### Finding the biaxial strain in the (0001) plane that gives YSc3Al3N7 (R3m) a chosen mean nearest-neighbour distance

This section looks for the biaxial strain in the (0001) plane at which the mean nearest-neighbour distance of YSc3Al3N7 (R3m) comes to 2.203 Å (to within 0.002 Å). The calculations use PBEsol in VASP. The choice of settings is limited to 0, +1.2, +2.4 and +3.6 %, and no further values can be calculated.

The first run, at 0 %, gives 2.159 Å.
The value so far is too low. Since stretching a crystal usually moves its atoms apart, the next setting to try is +2.4 %, which gives 2.189 Å.
A straight line through the last two runs reaches the target at about +3.5 %. The nearest available setting is +3.6 %, which gives 2.204 Å.
That is close enough to the target to count, and the search ends here.